Control of the share of O replaced by S to set the formation energy of WO3 (P4/nmm)

Calculations with PBEsol (unnamed code) are used to find the share of O replaced by S that brings the formation energy of WO3 (P4/nmm) to -2.0287 eV/atom, within 0.0800 eV/atom. Calculations are available only at the following settings: 0, 16.7, 50, 83.3 and 100 %.

At 83.3 %, the initial calculation yields -0.4118 eV/atom. This is above the target. A second run at 16.7 % establishes the direction and gives -1.8108 eV/atom. A straight line through the last two runs reaches the target at about 6 %. The nearest available setting, 0 %, gives -2.2015 eV/atom. Neither 0 % nor 16.7 %, two neighbouring settings whose results enclose the target of -2.0287 eV/atom, comes within the tolerance. 0 % is closest, with -2.2015 eV/atom. By linear interpolation, the target would be reached at about 7 %.